### Which strain along [001] under uniaxial stress gives PdPtSi2 (Pmc2_1) the mean nearest-neighbour distance we want

Using rev-vdW-DF2 in CP2K, we look for the strain along [001] under uniaxial stress at which PdPtSi2 (Pmc2_1) reaches a mean nearest-neighbour distance of 2.4498 Å, allowing 0.0008 Å either way. Only a fixed set of settings is available for runs, namely -2, -1, 0, +1 and +2 %.

Starting at -2 %, we get 2.4356 Å. The value so far is too low. Since stretching a crystal usually moves its atoms apart, the next setting to try is -1 %, and it gives 2.4415 Å. Drawing a straight line through the last two results puts the target near +0.4 %. We run the closest setting, 0 %, and get 2.4461 Å. From a straight line through the last two points, the target should be at roughly +0.8 %. At +1 %, the nearest setting, we get 2.4493 Å. With that, the result is inside the tolerance and no further runs are needed.